Using UPET with PET-MAD-S 1.6+D3(BJ), we calculate the Young's modulus of 13 crystals of four elements one at a time, until one reaches 20.51 GPa within 4.00 GPa. For reference, we list the volume per atom of each candidate. These values come from earlier calculations.

```
candidate    structure  volume per atom (Å³)
Ga2In2TeSe3       P3m1                 28.35
Al4GaAsP4          R3m                 20.63
Hf2TiSnS8           Cm                 21.77
ZrSn3Se3S5          P1                 24.18
HfTiBrCl7           P1                 26.73
Y3Sc2InN6           Pm                 13.11
Al7InAs2P6          C2                 21.38
Ga2In2TeSe3         Pm                 28.33
Al6Sb2As3P        Pmm2                 24.19
Cd3HgSeS3           Pm                 25.99
ZrHfBr7Cl           P1                 31.65
GaAgTeS            R3m                 25.93
ZnCdAsI           P3m1                 28.84
```

For crystals of four elements, earlier results suggest a simple trend: the volume per atom and the Young's modulus tend to move in opposite directions, so a larger volume per atom mostly means a lower Young's modulus. We let this trend guide the search.

The calculation for Al4GaAsP4 comes first and gives 117.27 GPa. That lies above the target, so we look for a larger volume per atom. The choice is Ga2In2TeSe3 (Pm), whose volume per atom is 28.33 Å³, and the result is 39.80 GPa. The last two results give a linear estimate. The target should lie at a volume per atom of about 30.25 Å³. Among those left, ZrHfBr7Cl is closest at 31.65 Å³. It yields 19.03 GPa. This is close enough to the target, so we have found the crystal in question.